**Searching among crystals that contain zirconium for a given band gap**

Using PBEsol in GPAW 26.7.0, we calculate the band gap of 11 crystals that contain zirconium one at a time until one reaches 2.0 eV, within 0.2 eV.

Each candidate has already had its formation energy calculated, and these earlier results are summarised below.

| candidate | formation energy (eV/atom) |
|---|---|
| ZrO2 (I4_1/amd) | −3.50 |
| Zr2VC (P6_3/mmc) | −0.22 |
| ZrN (rock salt) | −1.97 |
| PbZrO3 (Amm2) | −2.54 |
| Zr4ZnPt (C2/m) | −0.46 |
| BaZr2SnO6 (P4/mmm) | −2.88 |
| Zr2Al (P6_3/mmc) | −0.37 |
| Zr2VCN2 (I4mm) | −1.27 |
| Zr3HfO8 (Cm) | −3.46 |
| ZrTi3Ni4Sn4 (P-43m) | −0.63 |
| Zr3TiO8 (P-4m2) | −3.36 |

Since earlier results for crystals that contain zirconium show that a higher formation energy mostly comes with a smaller band gap, we choose the next candidate with this in mind.

1. The search starts with ZrN, for which the result is 0.0 eV.
2. The value is too low. A lower formation energy should help, so we take ZrO2, whose formation energy is −3.50 eV/atom, and obtain 3.9 eV.
3. The linear estimate from the last two results is a formation energy of roughly −2.75 eV/atom. Among those left, BaZr2SnO6, at −2.88 eV/atom, is nearest, and its calculation gives 3.1 eV.
4. The value is too high. A higher formation energy should help, so we take PbZrO3, whose formation energy is −2.54 eV/atom, and obtain 2.6 eV.

After four runs, the search stops without finding the crystal it was meant to find. The rule behind the search and the values obtained so far place the wanted formation energy between −2.54 eV/atom and −1.97 eV/atom, but no remaining candidate has a formation energy in that range. Of the crystals computed, PbZrO3 came closest, with 2.6 eV.